The aim is to find, among 15 crystals that contain molybdenum, a crystal whose formation energy is -0.84 eV/atom within 0.08 eV/atom. We calculate one candidate after another, using PBE in VASP.

For every candidate we already know the mean atomic mass, given in the following table.

| candidate | structure | mean atomic mass (u) |
|---|---|---|
| Ir3Mo7 | P3m1 | 125 |
| Mo2SbS2 | P2_1/m | 76 |
| NbMoSiC | P-6m2 | 57 |
| WMoN2 | Cm | 77 |
| Ti2TaNbMo4 | P2/m | 94 |
| Zr9Cr3NiMo | P6_3/mmc | 81 |
| TaMoCN | P3m1 | 76 |
| WMoO5 | Pmma | 51 |
| CoMo | CsCl type | 77 |
| Fe3Mo3Sn2 | P-6m2 | 87 |
| IrMo | Pmma | 144 |
| ZrHfWMo3 | R3m | 124 |
| ReMoO6 | P2_1/m | 47 |
| W5Mo2 | C2/m | 159 |
| ZrMoCS | P-6m2 | 58 |

Previous results for crystals that contain molybdenum point to a simple trend, in which those with a higher mean atomic mass mostly also have a higher formation energy. The choice of candidates follows this trend. Our first choice is Ir3Mo7. Its formation energy is 0.04 eV/atom. The value is too high. CoMo has a lower mean atomic mass, namely 77 u, so it comes next, giving 0.26 eV/atom. With CoMo, the result went away from the target, contrary to the rule of thumb. Clearly the mean atomic mass is not the whole story, but we continue. To bring the result down, we choose ReMoO6, whose mean atomic mass is lower at 47 u. The calculation gives -1.77 eV/atom. A straight line through the last two results puts the target at a mean atomic mass of about 61 u. Of the candidates left, ZrMoCS comes nearest (58 u), and it gives -0.81 eV/atom. This crystal meets the target of -0.84 eV/atom within the tolerance, which ends the search after four runs.